Finding the strain along [100] under uniaxial stress that gives KTlO (C2/m) the wanted volume per atom

I ran N12 in VASP to find the strain along [100] under uniaxial stress at which KTlO (C2/m) reaches a volume per atom of 23.66 Å³. The tolerance was 0.02 Å³. The runs are limited to -0.8, 0, +0.8 and +1.6 %.

At 0 %, the first result is 23.78 Å³.
The current value is too high. The relevant fact here is that stretching a crystal usually gives it more volume. Following it, the next setting is -0.8 %. That run gives 23.67 Å³.
That is close enough to the target of 23.66 Å³, and I stopped there.